Among 9 crystals that contain lead, a crystal is sought whose Young's modulus is 75.85 GPa, within 6.00 GPa. Each candidate is calculated in turn with MACE-MPA-0, using MACE.

For each candidate, previous calculations provide the formation energy, as shown below.

| candidate | formation energy (eV/atom) |
|---|---|
| CoPb2TeSe2 (P3m1) | -0.2498 |
| PbBiSbO6 (P312) | -1.3416 |
| Ti3Co3Si2Pb (P-62m) | -0.4765 |
| BaSn2PbO6 (Fm-3m) | -1.9237 |
| SrSn2PbO6 (P4/mmm) | -1.9243 |
| Sr2HfPbO6 (P4/m) | -2.6846 |
| BaPbSO6 (F-43m) | -1.2485 |
| Ca2TiPbO6 (P4/mmm) | -2.3813 |
| ZrTi2Pb3O9 (P-3m1) | -2.4756 |

Earlier results for crystals that contain lead show that those with a higher formation energy mostly have a lower Young's modulus. This guides the choice of candidates.

The search begins with BaSn2PbO6. Its Young's modulus is calculated as 197.02 GPa. This is too high, so a crystal with a higher formation energy is taken next: CoPb2TeSe2, whose formation energy is -0.2498 eV/atom. It gives 41.84 GPa. Drawing a straight line through the two latest results gives a formation energy of about -0.6167 eV/atom. Ti3Co3Si2Pb, with -0.4765 eV/atom, is closest among those left and yields 119.58 GPa. Status: no match. Wanted formation energy: between -0.4765 eV/atom and -0.2498 eV/atom, as inferred from the results so far and the search rule. Untried candidates in that range: none. Closest result: CoPb2TeSe2, 41.84 GPa.